Finding the biaxial strain in the (100) plane at which Ba2HfTiO6 (Amm2) reaches a set effective electron mass

Question: which biaxial strain in the (100) plane gives Ba2HfTiO6 (Amm2) an effective electron mass of 2.190 mₑ, within 0.030 mₑ? It is answered by runs with PBE in CP2K 2026.2. The crystal structures were relaxed beforehand with another method, PBEsol. At settings other than -1.5, -1, -0.5 and 0 %, no runs are possible.

The first run, at 0 %, gives 2.317 mₑ. Result of the first run: too high, at an extreme setting. That leaves the settings on one side only. Next: -0.5 %, which gives 2.189 mₑ. Here the result meets the target of 2.190 mₑ within the tolerance, and the search is finished.